### Finding the pressure that gives HfC (rock salt) the shortest interatomic distance I want

Which pressure brings the shortest interatomic distance of HfC (rock salt) to 2.291 Å, within 0.003 Å, can be answered with PBEsol calculations in the unnamed code, and that is what was done here. We can run the calculation at -1, 0, 0.9, 2.1, 4.5, 9, 15, 22.5 and 30 GPa and at no other setting.

The first run, at 0 GPa, gives 2.304 Å.

The value so far is too high, and since pressure usually brings the atoms closer together, the next setting to try is 2.1 GPa, which gives 2.297 Å.

A linear estimate from the last two results points to roughly 3.90 GPa. Running at 4.5 GPa, the nearest setting to that, gives 2.290 Å.

That meets the target within the tolerance, so we can stop here.